# Searching crystals with the Heusler structure for a chosen maximum zone-centre phonon frequency without LO shift

Here we have 8 crystals with the Heusler structure. We want one whose maximum zone-centre phonon frequency without LO shift is 166 cm⁻¹, give or take 9 cm⁻¹. The runs use SevenNet-0 in SevenNet, one candidate at a time.

For each candidate we already know the mean atomic mass:

| candidate | mean atomic mass (u) |
|---|---|
| GaPt2Re | 162 |
| KTl2Bi | 164 |
| TiTaRu2 | 108 |
| LiSc2Co | 39 |
| LiSc2Ir | 72 |
| Al2CoRh | 54 |
| LiSc2Rh | 50 |
| FePt2Ir | 160 |

Earlier results hold a useful hint for crystals with the Heusler structure. Those with a higher mean atomic mass tend to have a lower maximum zone-centre phonon frequency without LO shift. So the mean atomic mass guides the search.

First we calculate Al2CoRh. Its maximum zone-centre phonon frequency without LO shift is 283 cm⁻¹.

The result is too high. A crystal with a higher mean atomic mass should help. We choose TiTaRu2, at 108 u, and get 165 cm⁻¹.

It is within the tolerance, so the search ends with this crystal.